# Setting the volume per atom of Si4Sn3C (Pm) by means of the strain along [100] under uniaxial stress

At what strain along [100] under uniaxial stress does the volume per atom of Si4Sn3C (Pm) come to 21.70 Å³, within 0.01 Å³? Calculations with PBEsol in GPAW provide the answer. Only a fixed set of settings could be run, namely 0, +0.8, +1.6 and +2.4 %.

The starting point was 0 %, where the value came out as 21.59 Å³. The last result was too low, and because stretching a crystal usually gives it more volume, the following run used +1.6 %. It returned 21.70 Å³. With this value inside the tolerance, I ended the search, having made two runs.